The task: find among 9 crystals of space group I-4 one whose band gap is 2.238 eV, within 0.100 eV. I worked through the candidates one at a time with TASK in VASP. The atomic positions and cells had been relaxed with r2SCAN before I ran these calculations.

The table gives the mean atomic mass of each candidate, which I knew beforehand:

| candidate | mean atomic mass (u) |
|---|---|
| YV2AlO8 | 29 |
| AlPS4 | 31 |
| AlPSe4 | 62 |
| MgCu2SnS4 | 50 |
| YScV2O8 | 30 |
| AlPO4 | 20 |
| Cu2ZnSnS4 | 55 |
| MgCdSi2P4 | 40 |
| Hg2GeSnAs4 | 112 |

Earlier results offer a useful hint for crystals of space group I-4. Those with a higher mean atomic mass mostly have a smaller band gap, so I chose with that in mind.

1. I started with MgCu2SnS4, which gives 1.073 eV.
2. The result is below the target, so I picked MgCdSi2P4, whose mean atomic mass is lower at 40 u. It gives 2.236 eV.

MgCdSi2P4 meets the target with 2.236 eV, after two runs.